This section asks what share of Ti replaced by Nb brings the Young's modulus of TiB2 (P6/mmm) to 608.06 GPa. A tolerance of 3.00 GPa applies, and the calculations use PBEsol in Quantum ESPRESSO 7.5. The accessible settings are limited to 0, 33.3, 66.7 and 100 %.

Starting at 100 %, the calculation returns 540.64 GPa. The first run used an extreme setting, and its value was too low. Only settings on one side therefore remain. The next run uses 33.3 %. It gives 584.24 GPa.

The right direction is now known, but more is needed. The next run at 0 % gives 606.54 GPa. With this value the target is reached within the tolerance. The search is complete.